# Screening films that contain tin by ionisation energy

Search among 13 films that contain tin for an ionisation energy of 4.97 eV within 0.10 eV, calculating one candidate at a time with HSE06 in the unnamed plane-wave code.

From earlier calculations, the candidates have the following band gaps.

```
candidate         crystal structure    film  band gap (eV)
Ba2Sn3O8(110)                  C2/m  11.4 Å          3.601
MgSn2Pb2Se5(010)               Imm2  12.0 Å          1.144
SnO2(110)                      Pbcn   3.7 Å          3.549
BeAg2SnS4(100)                  I-4   8.4 Å          2.347
CdSnO3(11-20)                   R3c   8.3 Å          2.223
Sr2SnO4(110)                   Cmce   7.8 Å          3.941
CaSnO3(11-20)                   R-3   5.5 Å          3.873
Zn2GeSnAs4(100)                 I-4  11.5 Å          0.882
Cd2SiSnP4(100)                  I-4  14.4 Å          1.556
Ag2SnSeS2(100)               Cmc2_1  12.2 Å          1.854
SnPb3O6(11-20)                  R-3  11.9 Å          1.933
Ca2SnO4(100)                   Pbam   5.7 Å          2.772
CdSn4Se5(100)                  I4/m   9.3 Å          1.017
```

For films that contain tin, earlier results link a larger band gap mostly to a higher ionisation energy, which guides the next choice. First candidate: CaSnO3(11-20), ionisation energy 6.99 eV. This is too high, so a crystal with a smaller band gap is taken next: SnPb3O6(11-20), whose band gap is 1.933 eV. It gives 5.73 eV. To bring the result down, MgSn2Pb2Se5(010) was tried, having a smaller band gap of 1.144 eV. It gives 4.49 eV. The last two results, joined by a straight line, reach the target at a band gap of approximately 1.449 eV. The next candidate is therefore Cd2SiSnP4(100) (1.556 eV), giving 5.32 eV. The search stops here. Judging by the results so far and the rule that guided the search, the wanted crystal has a band gap between 1.144 eV and 1.556 eV. None of the candidates not yet tried is in that range. The closest so far is Cd2SiSnP4(100), with 5.32 eV.